**Finding the pressure at which Sc2Ni2SnTe (R3m) reaches a chosen mean nearest-neighbour distance**

Using UPET 0.3.1 with PET-OMat-S, several runs were made to find the pressure at which Sc2Ni2SnTe (R3m) has a mean nearest-neighbour distance of 2.5931 Å, allowing a difference of 0.0030 Å. It should be kept in mind that runs are possible only at 0, 3, 6 and 9 GPa.

The search starts at 9 GPa, where the result is 2.5544 Å.

The current result is too low. From physics it is known that pressure usually brings the atoms closer together. Following this, the next run used 6 GPa and gave 2.5728 Å.

The last two results suggest, using a straight line, that the target lies at about 2.7 GPa. The run at 3 GPa, the nearest available setting, gives 2.5929 Å.

With this value inside the tolerance, the search is finished.